# Matching a target density within crystals with the cubic Laves structure

The aim is to find which of 14 crystals with the cubic Laves structure has a density of 5.230 g/cm³ within 0.500 g/cm³. Calculations with PET-OMat-S in UPET 0.3.1 treat the candidates one after the other. For every candidate, the mean atomic mass is already known and appears in the table below.

```
candidate,mean atomic mass (u)
NbOs2,158
HfMo2,123
YZn2,73
GdFe2,90
CaLi2,18
Au2Pb,200
CaPt2,143
CaPd2,84
Cu2Au,108
CaNi2,52
HfCo2,99
SrLi2,34
HfNi2,99
TiV2,50
```

The choice follows a trend from earlier results: among crystals with the cubic Laves structure, a higher mean atomic mass mostly comes with a higher density.

For CaLi2, the first candidate, the calculation gives 1.079 g/cm³.

The value falls short of the target. We therefore choose CaNi2, whose mean atomic mass is higher at 52 u, and obtain 5.671 g/cm³.

This crystal is therefore the one we look for, and the search ends.